Which biaxial strain in the (110) plane gives SrS (rock salt) a volume per atom of 28.08 Å³? The tolerance is 0.07 Å³. Runs with PET-MAD-S 1.6 in UPET 0.3.1 settle this. Runs are available only at the following settings: 0, +1.2, +2.4 and +3.6 %.

A first calculation at 0 % yields 27.67 Å³.

The result up to now is too low. The relevant fact is that stretching a crystal usually gives it more volume. This points toward +1.2 %. At +1.2 % the value is 28.11 Å³. The tolerance is met. The search is complete after two runs.